# Finding the biaxial strain in the (001) plane at which ZrHfO4 (Cmmm) has the desired mean nearest-neighbour distance

This search concerns ZrHfO4 (Cmmm): which biaxial strain in the (001) plane brings its mean nearest-neighbour distance to 2.1120 Å, within 0.0006 Å? Each run is a calculation with SevenNet-l3i5 in SevenNet. The runs are restricted to the settings 0, +0.5, +1 and +1.5 %. Intermediate values cannot be computed.

A first run is made at +1.5 %. It gives 2.1154 Å. The value obtained is too high. Physically, stretching a crystal usually moves its atoms apart. The search accordingly proceeds to +0.5 %, with a result of 2.1082 Å. The last two runs, joined by a straight line, point to about +1.03 %. At +1 %, the nearest setting available, the result is 2.1117 Å. This is within the tolerance, and the search ends here.